## Strain along [100] under uniaxial stress as a control parameter for the volume per atom of TiSiGe (Fdd2)

The strain along [100] under uniaxial stress at which the volume per atom of TiSiGe (Fdd2) reaches 15.24 Å³, within 0.02 Å³, was determined from MACE-MPA-0 calculations performed with MACE. No runs are possible at settings other than 0, +1, +2 and +3 %.

The first calculation, performed at 0 %, yielded 15.02 Å³.
The value obtained so far was too low. Since stretching a crystal usually gives it more volume, the search moved to +2 %, which gave 15.20 Å³.
As the target had not yet been reached, the setting was moved further to +3 %, where 15.30 Å³ was obtained.
The target of 15.24 Å³ falls between the results obtained with +2 % and +3 %, which are neighbouring settings, yet neither result lies within the tolerance. The nearer value, 15.20 Å³, corresponds to +2 %. An estimate of approximately +2.4 % is obtained by linear interpolation.